You want to know what thickness of a film with (11-20) faces brings the electron affinity of Mg2SeS (R3m) to 2.85 eV, give or take 0.01 eV. I find out with r2SCAN in VASP 6.6.1. I relaxed the crystal structures beforehand with LDA, a different method from the one behind these values. Keep in mind that the setup allows 6.1, 10.1, 14.2 and 18.2 Å and nothing else.

My first run is at 6.1 Å. It gives 2.77 eV. A value below the target came from the very first run, which used an extreme setting. Only the settings on the opposite side are left, and 14.2 Å is tried next, giving 2.89 eV. The target lies between the results at 6.1 Å and 14.2 Å, so I try 10.1 Å, which lies between them. It gives 2.85 eV. This meets the target 2.85 eV within the tolerance, so no further runs are needed.